At which thickness of a film with (110) faces does the mean nearest-neighbour distance of InSb (zinc blende) reach 2.7827 Å, to within 0.0004 Å? We answer this with LDA calculations in the unnamed plane-wave code. The set of possible settings is limited to 4.6, 9.1, 13.7 and 18.2 Å.

The first run, at 9.1 Å, gives 2.7818 Å. We are below the target and cannot yet tell which way to move, so we run at 13.7 Å. The result is 2.7827 Å. That is within the tolerance, which ends the search after two runs.